Setting the mean nearest-neighbour distance of MgZnO2 (P3m1) through the pressure

The mean nearest-neighbour distance of MgZnO2 (P3m1) is to be brought to 1.983 Å, within 0.002 Å. The required pressure is found by runs with PBE, done in Quantum ESPRESSO. No settings other than 0, 2.5, 5, 7.5 and 10 GPa can be used for the runs.

A first run at 0 GPa gives 1.995 Å. The present value is too high. The side to search is set by a known relation: pressure usually brings the atoms closer together. Accordingly 2.5 GPa is used. It yields 1.982 Å. With this, the tolerance is met after two runs. No further runs are made. If the runs are interpolated, 1.983 Å is reached at about 2.31 GPa.